The aim of this part of the work was to locate the biaxial strain in the (001) plane for which the density of Na2TaNbO6 (P4/mmm) equals 5.635 g/cm³ within a tolerance of 0.030 g/cm³. The calculations were carried out with PET-OMat-S in UPET. Since runs are possible only at -4.5, -3, -1.5 and 0 %, the answer is restricted to these values.

At 0 %, the initial run gives 5.421 g/cm³. It is known that stretching a crystal usually lowers its density. As the current result was too low, this pointed to −1.5 % as the next setting, and the run there gave 5.558 g/cm³.

From a linear estimate through the previous two runs, the target should lie at about −2.3 %. The closest setting that can be used is −3 %, and it gives 5.699 g/cm³. The target of 5.635 g/cm³ falls between the results obtained at −3 % and −1.5 %, which are neighbours among the available settings. Neither result is within the tolerance, however, and the search therefore found no setting. The closest is −3 %, which gave 5.699 g/cm³, while linear interpolation puts the crossing at about −2.3 %.